This section identifies which of 10 crystals that contain cobalt has a Young's modulus of 157.74 GPa, within 2.00 GPa. The Young's modulus is calculated for one candidate at a time with EAM in LAMMPS.

Earlier calculations give the volume per atom of each candidate, as listed in the following table.

```
candidate     structure  volume per atom (Å³)
AlCo3        Cu3Au type                  9.80
CoAg3              Pmm2                 15.72
Co10NiAg           P3m1                 11.68
TaCoCu             Cmcm                 13.15
FeCoNi             P2/m                 11.21
CoNi2Pt            C2/m                 11.62
Co5Ni4Ag           P3m1                 11.75
CoPt            WC type                 12.69
Co3NiCu4         P4/mmm                 11.40
Fe5Co6NiPt2        P4mm                 11.48
```

In earlier work on crystals that contain cobalt, crystals with a larger volume per atom were mostly found to have a lower Young's modulus. The search uses this tendency to select candidates.

Calculated first, Co5Ni4Ag has a Young's modulus of 152.20 GPa.

A result below the target calls for a crystal with a smaller volume per atom. The next candidate, CoNi2Pt (11.62 Å³), gives 174.36 GPa.

As the result exceeds the target, the next candidate has a larger volume per atom. This is Co10NiAg, at 11.68 Å³, which gives 156.60 GPa.

The result matches the target of 157.74 GPa within the tolerance, so this is the crystal that was looked for.